The in-plane stress of Al2In3P5 (I-4m2) is to be brought to -1.09 GPa, within 0.20 GPa, by choice of the biaxial strain in the (001) plane. Runs at several settings are calculated with PET-OMat-S in UPET. Runs can be performed at the following settings only: -2, -1, +1 and +2 %.

A starting run at +2 % yields 1.81 GPa. Because more stretching needs more tensile stress, a value that is too high indicates on which side the next setting should lie. The setting -1 % was taken and yielded -1.03 GPa. The target of -1.09 GPa is reached within the tolerance. No further settings were tried.